Among 14 films that contain magnesium, which one has a work function of 3.22 eV? The tolerance is 0.09 eV. Candidates are calculated one after another with PBEsol in the unnamed plane-wave code.

The table below gives the mean nearest-neighbour distance of each candidate, taken from earlier calculations.

```
candidate	crystal structure	film	mean nearest-neighbour distance (Å)
MgNbPt2(110)	P4/mmm	6.1 Å	2.742
BaMgZnGe2(100)	–	9 Å, Zn at the surface	2.758
MgGa3Ni4(10-10)	R-3m	3.6 Å	2.363
MgFeF4(100)	Cmmm	13.3 Å	1.979
Mg3Zn2O5(100)	–	13 Å, Zn at the surface	2.007
MgAl5(010)	C2/m	8.8 Å	2.758
GdMgGa(10-10)	P-62m	6.3 Å	2.823
MgCdO2(10-10)	R-3m	4.5 Å	2.002
BaMgAgGe2(100)	I-4m2	9.0 Å	2.746
BaMg2Ge2(100)	–	9 Å, Mg at the surface	2.791
MgSi(010)	P-1	17.3 Å	2.564
MgZnO2(100)	Cmmm	7.8 Å	1.895
Mg3Al2B10(10-11)	–	11 Å, Al at the surface	1.936
Mg2TaN3(010)	C2/m	4.6 Å	2.068
```

The choice of candidates follows a trend seen in earlier results for films that contain magnesium. In these, a larger mean nearest-neighbour distance usually comes with a smaller work function.

The search begins with MgZnO2(100), which gives a work function of 5.99 eV. The value is above the target. The next candidate needs a larger mean nearest-neighbour distance. GdMgGa(10-10) has 2.823 Å and gives 3.07 eV. The target is estimated at a mean nearest-neighbour distance of about 2.775 Å by a straight line through the last two points, and BaMg2Ge2(100), with 2.791 Å, is the closest remaining choice. It gives 3.20 eV. This matches the target of 3.22 eV within the tolerance. It is the crystal that was sought.